Search over 11 crystals that contain boron for a density of 3.5 g/cm³, within 0.1 g/cm³. One PBEsol+D3(BJ) calculation per candidate, run in VASP 6.6.1.

The mean atomic mass is already known for every candidate:

| candidate | mean atomic mass (u) |
|---|---|
| MgB (CsCl type) | 18 |
| BPO4 (I-4) | 18 |
| ZrB (P4/mmm) | 51 |
| BAs (zinc blende) | 43 |
| MgB2 (cubic Laves) | 15 |
| BN (R3m) | 12 |
| BN (P6_3/mmc) | 12 |
| BAs (P4/mmm) | 43 |
| TiB2 (P6/mmm) | 23 |
| BP (zinc blende) | 21 |
| ZrB (rock salt) | 51 |

Earlier results for crystals that contain boron show that those with a higher mean atomic mass mostly have a higher density. This guides the choice of the next candidate.

Starting with BN (R3m): 2.4 g/cm³. Too low. TiB2, whose mean atomic mass is 23 u, is higher in mean atomic mass and gives 4.7 g/cm³. Too high. MgB2, whose mean atomic mass is 15 u, is lower in mean atomic mass and gives 3.0 g/cm³. Too low, so a crystal with a higher mean atomic mass is next: BP (mean atomic mass 21 u). It gives 3.1 g/cm³. Outcome of the search: no match. By the guiding rule and the data, the wanted mean atomic mass lies between 21 u and 23 u, and no untried candidate has a value between these two. Runs made: four runs. Closest value: 3.1 g/cm³, for BP.